The band gap of 16 crystals that contain antimony is calculated one by one with GLLB-SC (GPAW) until one reaches 0.62 eV within 0.10 eV. Before the runs, all structures had been relaxed with PBEsol.

Candidates with their known mean atomic mass:

```
candidate        structure  mean atomic mass (u)
TaNbSb2O10              Pm                  48.4
TiCoSb        half-Heusler                  76.2
NaSbN2                R-3m                  43.2
Al2Ga2SbAsP2            Cm                  56.5
B3BiSbAs              P3m1                  73.0
Mg3Sb2                C2/m                  63.3
B4SbAs3                 Cm                  48.7
AlSbO4             P-42_1m                  35.5
Ca4SbAsSe             P3m1                  62.3
Cs2AgSbI6            Fm-3m                 125.7
Mg3Sb2               Pn-3m                  63.3
B8Sb4As3P            I-4m2                  51.8
Sr3SbN               Pm-3m                  79.7
Cs2AgSbBr6           Fm-3m                  97.5
K2NbSbO6            P4/mmm                  38.9
Al2GaSb3              P3m1                  81.5
```

Earlier results for crystals that contain antimony show that a higher mean atomic mass mostly goes with a smaller band gap. This guides the choice of candidates here.

Start with NaSbN2: 3.29 eV.

Too high, so the search moves to a higher mean atomic mass. Cs2AgSbBr6, with 97.5 u, gives 1.50 eV.

Linear estimate: mean atomic mass about 124.2 u. Closest remaining candidate Cs2AgSbI6 (125.7 u): 0.63 eV.

Accepted as the crystal looked for. Total: three runs.